The mean nearest-neighbour distance of HgRu3C (Pm-3m) was to be brought to 2.215 Å, within 0.001 Å, by choice of the strain along [110] under uniaxial stress. The runs used PBE in VASP. Only the settings -3, -2, -1 and 0 % were available for the runs.

The search began at 0 %, which gave 2.223 Å. The value so far was too high. Since stretching a crystal usually moves its atoms apart, the next run used -2 %, which gave 2.207 Å. A linear estimate from the last two runs put the target at about -1.0 %. The run was made at -1 %, the nearest available, and gave 2.215 Å. The value lay within the tolerance, which ended the search.